## How to set the biaxial strain in the (0001) plane so that GaInS2 (P-6m2) reaches a chosen density

To find the biaxial strain in the (0001) plane that brings the density of GaInS2 (P-6m2) to 4.247 g/cm³ (within 0.007 g/cm³), I ran a series of PBE+D3(BJ) calculations with VASP. The settings available are 0, +0.75, +1.5 and +2.25 %. No other values can be run.

At +0.75 % the result is 4.289 g/cm³.

At this point the result is too high. The physics helps here: stretching a crystal usually lowers its density. So +2.25 % is the sensible next step, and it returns 4.202 g/cm³.

From the last two results, a straight line hits the target at roughly +1.47 %. The nearest setting, +1.5 %, gives 4.245 g/cm³.

The result is within the tolerance around the target, which ends the search after three runs.